Which pressure gives S (C2/m) a volume per atom of 21.387 Å³, within 0.300 Å³? Runs with r2SCAN+D3(BJ) in GPAW settle it. The search is limited to 0, 2, 4 and 8 GPa, as runs at other settings are not possible.

The search starts at 0 GPa, with a result of 23.414 Å³. 4 GPa comes next, because pressure lowers the volume per atom and the value so far is too high. It gives 20.051 Å³. The last two results, joined by a straight line, hit the target at about 2.4 GPa. A run at 2 GPa, the nearest setting, gives 21.288 Å³. The result lies within the tolerance, so no further run is needed.